Exercise: search 11 crystals of space group Cm for a minimum direct gap of 0.56 eV. The tolerance is 0.10 eV. We calculate one candidate at a time with HSE06 in VASP.

The mean atomic mass of each candidate is already known. It is listed below.

\begin{tabular}{lr}
\hline
candidate & mean atomic mass (u) \\
\hline
Sr2MgCd3Bi2Sb2 & 120 \\
Li2HgSiTe3S & 82 \\
MgVSbO6 & 33 \\
MgZn3Se4 & 67 \\
Mg2ZnCdTe4 & 92 \\
Cu2HgSiTeSeS2 & 78 \\
Al4Sb2AsP & 57 \\
MgHgS2 & 72 \\
Au2HgSiTe3S & 130 \\
Ge2Bi2Te5 & 133 \\
LaLu3Y2O9 & 66 \\
\hline
\end{tabular}

We can use a trend found in earlier results for crystals of space group Cm. In these crystals, the minimum direct gap is mostly smaller where the mean atomic mass is higher. That guides our choice.

1. A first calculation for Li2HgSiTe3S yields a minimum direct gap of 1.59 eV.
2. Too high. Next comes Sr2MgCd3Bi2Sb2, with a higher mean atomic mass of 120 u. It yields 0.60 eV.

The value matches the target within the tolerance. This crystal is the one sought, found after two runs.